At which biaxial strain in the (001) plane does the maximum zone-centre phonon frequency without LO shift of LuNiBi (half-Heusler) reach 173.7 cm⁻¹, within 0.5 cm⁻¹? Calculations with MACE-MPA-0+D3(BJ) in MACE 0.3.16 answer this. Results can be obtained at -1.5, -1, -0.5 and 0 % only.

The first run, at 0 %, gives 167.7 cm⁻¹. The first run used an end setting. Its result is too low. So the remaining candidates all lie on one side. The run at -1 % comes next. It yields 173.9 cm⁻¹. This is within the tolerance of the target. The search ends with two runs in total.